Tuning the band gap of SiGe3O8 (R-3) by biaxial strain in the (0001) plane

This section finds, by PBEsol calculations in VASP 6.6.1, the biaxial strain in the (0001) plane at which the band gap of SiGe3O8 (R-3) comes within 0.04 eV of 1.19 eV. Calculations are available only at -2.4, -1.2, 0, +1.2 and +2.4 %.

An initial calculation at +1.2 % gives 1.49 eV.

The result lies above the target. To find out which way the value moves, a run at +2.4 % is made, giving 1.20 eV.

This is within the tolerance of the target, and the search ends.